## Finding the biaxial strain in the (0001) plane that gives Sc2AlInN4 (R-3m) a chosen mean nearest-neighbour distance

This section finds the biaxial strain in the (0001) plane at which the mean nearest-neighbour distance of Sc2AlInN4 (R-3m) comes to 2.2054 Å, within 0.0020 Å, using calculations with PBEsol in VASP. Calculations are available only at -1.2, 0, +1.2 and +2.4 %.

The search begins at +2.4 %, which gives 2.2187 Å. So far the value is too high. It is known that stretching a crystal usually moves its atoms apart, and this points to +1.2 % as the next setting. The calculation there gives 2.2041 Å. This meets the target of 2.2054 Å within the tolerance, which ends the search.